Worked example: choosing among crystals that contain aluminium by minimum optical phonon frequency

Consider 12 crystals that contain aluminium. Using PET-MAD-S 1.6+D3(BJ) in UPET, we calculate the minimum optical phonon frequency candidate by candidate until one reaches 89.05 cm⁻¹ within 4.00 cm⁻¹.

The table below lists, for each candidate, the bulk modulus obtained in earlier calculations.

<table>
<tr><th>candidate</th><th>structure</th><th>bulk modulus (GPa)</th></tr>
<tr><td>Al5GaN6</td><td>P31m</td><td>197.67</td></tr>
<tr><td>Al4AsP3</td><td>Pm</td><td>80.51</td></tr>
<tr><td>Al2BAsP2</td><td>P3m1</td><td>92.15</td></tr>
<tr><td>YAlGaN3</td><td>P3m1</td><td>215.79</td></tr>
<tr><td>AlGaInSb3</td><td>P3m1</td><td>48.07</td></tr>
<tr><td>Al2Ga2InAs5</td><td>R3m</td><td>65.43</td></tr>
<tr><td>AlTlAsP</td><td>P3m1</td><td>65.05</td></tr>
<tr><td>Sc2Al2InN5</td><td>R-3m</td><td>227.16</td></tr>
<tr><td>Al2In2BAs5</td><td>Cm</td><td>70.22</td></tr>
<tr><td>AlGa2As3</td><td>Cmc2_1</td><td>69.53</td></tr>
<tr><td>AlIn7S8</td><td>Cm</td><td>33.94</td></tr>
<tr><td>YSc2AlN4</td><td>R3m</td><td>196.51</td></tr>
</table>

Earlier results give a useful hint here. For crystals that contain aluminium, a higher bulk modulus mostly goes together with a higher minimum optical phonon frequency, so we can use the bulk modulus of each candidate to guide the choice.

The first candidate is AlTlAsP, and its minimum optical phonon frequency comes out as 54.22 cm⁻¹.

This is too low, so we turn to a crystal with a higher bulk modulus: Al4AsP3, whose bulk modulus is 80.51 GPa. It gives 89.85 cm⁻¹.

This is the crystal we were looking for, and it took two runs to find it.